Using the unnamed code at the rVV10 level, we searched for the pressure giving H4C9N2O (C2/m) a band gap of 1.275 eV, within 0.008 eV. We can carry out calculations at 0, 0.5, 1, 1.5 and 2 GPa, and at no other settings.

At 0 GPa the result is 1.407 eV. Starting from an extreme setting gave a value above the target. That leaves only the settings on one side, and 1 GPa comes next, at 1.318 eV. Linearly, the target should lie near 1.48 GPa. The closest setting available is 1.5 GPa, and it gives 1.280 eV. That falls within the tolerance, which ends the search after three runs.